### Selecting from crystals of three elements by volume per atom

Calculations with PET-OMat-S in UPET, done for one candidate at a time, are used to find which of 15 crystals of three elements has a volume per atom of 15.165 Å³, within 0.700 Å³. Below, each candidate appears with its known mean atomic mass.

| candidate | structure | mean atomic mass (u) |
|---|---|---|
| CoNi3Pt2 | C2/m | 104.20 |
| ZrHfO4 | P4/mmm | 55.62 |
| Ta2ZnO6 | P4_2/mnm | 58.14 |
| AlGa2As3 | I-4m2 | 65.20 |
| Al2CoIr | Pmma | 76.28 |
| VGaCo2 | Heusler | 59.63 |
| WSi3C4 | P-43m | 39.52 |
| HgCdTe2 | R3m | 142.05 |
| ZrHfN2 | P3m1 | 74.43 |
| Cu4AgPt | Cm | 92.86 |
| CuAgI2 | I4/mcm | 106.30 |
| TlMo3N | Pm-3m | 101.25 |
| Sn3TeSe2 | I4/mmm | 106.95 |
| Al2CO | Ima2 | 20.49 |
| LuAl3N4 | P3m1 | 38.99 |

Guiding the choice is a trend seen in earlier results for crystals of three elements: a higher mean atomic mass mostly goes with a larger volume per atom. For LuAl3N4, the first candidate, the result is 12.096 Å³. This is too low, so a crystal with a higher mean atomic mass comes next: Ta2ZnO6, whose mean atomic mass is 58.14 u. It gives 11.865 Å³. For Ta2ZnO6, the value moved the wrong way despite the mean atomic mass, which shows that the mean atomic mass does not decide everything. The search continues from here. The next candidate, ZrHfN2, has a higher mean atomic mass (74.43 u), as the last result was too low. It gives 11.902 Å³. Since the result is too low, the next candidate has a higher mean atomic mass. Cu4AgPt, with 92.86 u, gives 13.522 Å³. From a linear estimate through the last two results, the target lies near a mean atomic mass of 111.55 u. The closest remaining candidate is Sn3TeSe2, at 106.95 u, which gives 29.555 Å³. Linear estimate from the last two results: a mean atomic mass of about 94.30 u. Nearest among those left is TlMo3N with 101.25 u. Its result is 14.756 Å³. Since the result falls within the tolerance of the target, this crystal is the answer and the search ends.